### Screening crystals of two elements by maximum zone-centre phonon frequency without LO shift

We look for a crystal with a maximum zone-centre phonon frequency without LO shift of 221.71 cm⁻¹, within 20.00 cm⁻¹. There are 9 crystals of two elements to choose from. Each candidate is calculated on its own, with PET-OMat-S in UPET. The table below shows the mean nearest-neighbour distance for each candidate. These values come from earlier calculations.

```
candidate           mean nearest-neighbour distance (Å)
SnC (P6_3mc)                                     2.1990
Ti2N (I4_1/amd)                                  2.0553
SrSi2 (CdI2 type)                                2.6771
CoPt (NiAs type)                                 2.6494
TiRh3 (Cu3Au type)                               2.7200
MoN (NiAs type)                                  2.1788
Ta2O5 (Pmmn)                                     1.9431
Co4Ir (C2/m)                                     2.4800
VPt3 (Cu3Au type)                                2.7697
```

We use a trend from earlier results. In crystals of two elements, a larger mean nearest-neighbour distance usually comes with a lower maximum zone-centre phonon frequency without LO shift. The first candidate is Ta2O5. The calculation gives 976.01 cm⁻¹. This is too high. So we pick a crystal with a larger mean nearest-neighbour distance: VPt3, with 2.7697 Å. It gives 174.43 cm⁻¹. The linear estimate for the mean nearest-neighbour distance is about 2.7209 Å. No crystal left matches it exactly. TiRh3 comes closest with 2.7200 Å and gives 212.02 cm⁻¹. This value is close enough to 221.71 cm⁻¹. We have found our crystal.